## A crystal among crystals of space group C2/m with the target band gap

Here is how I searched 11 crystals of space group C2/m for a band gap of 0.84 eV, to within 0.10 eV. Each candidate was calculated separately with LDA in CP2K. All structures had been relaxed with rev-vdW-DF2 first, and I used them as they were.

The table below gives the mean atomic mass of each candidate, known before the search.

```
candidate  mean atomic mass (u)
ZnGeO2                     42.5
BSbN2                      40.1
Hg2TeSe                   151.9
ScMnSe3                    67.4
AlBN2                      16.5
Cd2TeSe                   107.8
Zn2TeSe                    84.3
AlB2N3                     15.1
Pb2TeSe                   155.2
MgGeO2                     32.2
MnH2O2                     17.8
```

From what we already know about crystals of space group C2/m, a smaller band gap usually comes with a higher mean atomic mass. That guided the next pick. The first candidate was AlB2N3. Its band gap is 2.78 eV. Too high. Next I took Zn2TeSe, whose mean atomic mass is higher (84.3 u), and got 0.00 eV. From a linear estimate based on the last two results, the target should be near a mean atomic mass of 63.4 u. The closest remaining candidate is ScMnSe3, at 67.4 u, which gave 0.00 eV. Too low. Next I took MgGeO2, whose mean atomic mass is lower (32.2 u), and got 2.12 eV. Joining the last two results with a straight line, I expected the target at a mean atomic mass of roughly 53.5 u. So I took ZnGeO2 (42.5 u) and got 0.77 eV. So this is the crystal I was looking for, and I stopped after five runs.